# Looking through crystals that contain gallium for a given volume per atom

I looked for a crystal among 8 crystals that contain gallium whose volume per atom is 14.5 Å³, allowing 0.5 Å³ either way, using PBEsol in Quantum ESPRESSO 7.5 on one candidate at a time.

The mean atomic mass is already known for every candidate and is listed below.

```
candidate           mean atomic mass (u)
AlGa3SbAs3 (Pm)                       73
NaGa2CuO4 (P-6m2)                     36
AlGa2In9N12 (P31m)                    57
Cr3GaO (Pm-3m)                        48
AlGaO3 (Pmn2_1)                       29
Ga2Te3 (Imm2)                        104
Ga2CO (P3m1)                          42
GaAu5 (R32)                          176
```

Among crystals that contain gallium, a higher mean atomic mass has mostly gone with a larger volume per atom in earlier results, so I let that guide which candidate to try.

I start with Cr3GaO, which gives 10.8 Å³.

To bring the value up I go to a higher mean atomic mass: AlGa3SbAs3 at 73 u gives 24.1 Å³.

The last two results define a straight line that reaches the target at a mean atomic mass of about 55 u. Of the candidates not yet calculated, AlGa2In9N12 (57 u) is closest, and its result is 14.3 Å³.

So this is the one, found after three runs.